# The formation energy of crystals of space group Pm and the search for a target value

Among 12 crystals of space group Pm, we look for one whose formation energy comes to -1.139 eV/atom, with a tolerance of 0.080 eV/atom. We compute the formation energy candidate by candidate, using PBE in VASP 6.6.1.

The following table gives the mean atomic mass for each candidate, which is known before the search.

```
candidate    mean atomic mass (u)
ZrTi3O8                     30.23
TiPt2IrSi4                  92.82
Zr4PtSi3                    80.53
Zn6AlGa3O12                 37.29
ZrTi2NbSi4                  49.03
TaV2PO10                    33.84
Co3PdGe4                    71.72
HfNiSiGe                    84.47
ZnCdSn2O4                   59.90
ZrSiC2                      35.83
CoNi2PtSi4                  60.47
NbV2CN2                     39.14
```

For crystals of space group Pm, earlier results link a higher mean atomic mass to a higher formation energy in most cases, and this guides the choice.

The search opens with Zr4PtSi3, which gives -0.929 eV/atom.

With the result above the target, we turn to a lower mean atomic mass. The candidate Co3PdGe4 has a mean atomic mass of 71.72 u and gives -0.260 eV/atom.

The result for Co3PdGe4 moves away from the target, against the rule of thumb, so the mean atomic mass is not all that counts. We continue the search. Because the result is too high, we move to a lower mean atomic mass and choose ZnCdSn2O4 (59.90 u). Its result is -1.156 eV/atom.

The result falls within the tolerance, so this is the crystal the search is after.